Calculations with r2SCAN in VASP 6.6.1, done one candidate at a time, were used to find which of 9 crystals of space group Cm has a minimum direct gap of 1.1 eV, within 0.1 eV. The input structures are LDA-relaxed. The table lists the candidates and their mean atomic mass, which is known in advance.

| candidate | mean atomic mass (u) |
|---|---|
| In2Cd3SiO8 | 51.64 |
| SiGe2Sn | 73.01 |
| ZnCd2Hg3Te6 | 138.13 |
| Al2Cd3SiO8 | 39.09 |
| TiZnMoO6 | 33.91 |
| Ga2Cd3SiO8 | 45.20 |
| In2Cd3GeO8 | 54.82 |
| Ge5Te4S | 90.56 |
| Sc2Cd3SiO8 | 41.66 |

Previous results for crystals of space group Cm say that a higher mean atomic mass mostly means a smaller minimum direct gap, at least within this group. The search relies on that.

The first run, for Ge5Te4S, gives 0.4 eV.

Too low, so next a crystal with a lower mean atomic mass: In2Cd3GeO8 (54.82 u), which gives 1.1 eV.

That is close enough to 1.1 eV to be within the tolerance, so this crystal is the one sought.